# Looking among crystals that contain indium for one with a given estimated Vickers hardness

Which of these 15 crystals that contain indium has an estimated Vickers hardness of 3.81 GPa, give or take 0.20 GPa? One candidate at a time, PET-MAD-S 1.6 calculations in UPET answer that. For each candidate, the bulk modulus is available from earlier calculations:

```
candidate,bulk modulus (GPa)
In6PN5 (Cm),119.23
AlInAs2 (P-4m2),62.82
AlIn2AsN2 (Cm),109.97
In4Sb3As (P-4m2),46.33
Al2In2As3P (Pm),63.20
In4P3N (P-43m),78.11
InBSb2 (P-4m2),61.64
In8Sb3As2P3 (P3m1),53.26
In4Sb3P (Pmm2),47.17
AlInB2As4 (R3m),82.48
AlIn2SbAs2 (I-4m2),56.40
Al2GaIn2B3P8 (Pm),95.39
InBSbP (R3m),77.11
AlGaInBSb4 (Cm),54.24
Al4GaInN6 (Pm),191.64
```

Earlier results for crystals that contain indium show that those with a higher bulk modulus mostly have a higher estimated Vickers hardness, which helps guide the choice.

First up is Al2In2As3P, which gives 5.17 GPa.

Since the result is above the target, I picked In4Sb3P, with a lower bulk modulus of 47.17 GPa, and got 3.37 GPa.

The last two results, joined by a straight line, reach the target at a bulk modulus of about 51.09 GPa. So next is In8Sb3As2P3, with 53.26 GPa, giving 3.70 GPa.

It falls within the tolerance, so the crystal has been found.